Screening crystals of space group Pmmm that contain nickel for a target transverse speed of sound

Using LAMMPS 22 Jul 2025 with EAM, candidates from 11 crystals of space group Pmmm that contain nickel are calculated one by one until one has a transverse speed of sound of 3.5 km/s within 0.1 km/s.

From earlier calculations, each candidate has a known mean nearest-neighbour distance:

| candidate | mean nearest-neighbour distance (Å) |
|---|---|
| Fe2Ni5Pt | 2.49 |
| NiPdPt2 | 2.63 |
| Fe2Ni2PdPt3 | 2.60 |
| Fe3Ni8Pt | 2.49 |
| CoNiCuPt | 2.54 |
| FeNiPdPt | 2.60 |
| NiCu7Ag2Pt2 | 2.58 |
| Al8CoNi7 | 2.45 |
| Fe2CoNi3Pt2 | 2.54 |
| FeCoNiPd | 2.59 |
| Fe2CoNi2Pt3 | 2.54 |

Guiding the choice is a trend from earlier results for crystals of space group Pmmm that contain nickel: those with a larger mean nearest-neighbour distance mostly have a lower transverse speed of sound.

1. First up: NiCu7Ag2Pt2, with a transverse speed of sound of 1.7 km/s.
2. That is too low, so a crystal with a smaller mean nearest-neighbour distance is next: Al8CoNi7, whose mean nearest-neighbour distance is 2.45 Å. It gives 3.4 km/s.

The search ends here, after two runs: this crystal meets the target, 3.5 km/s.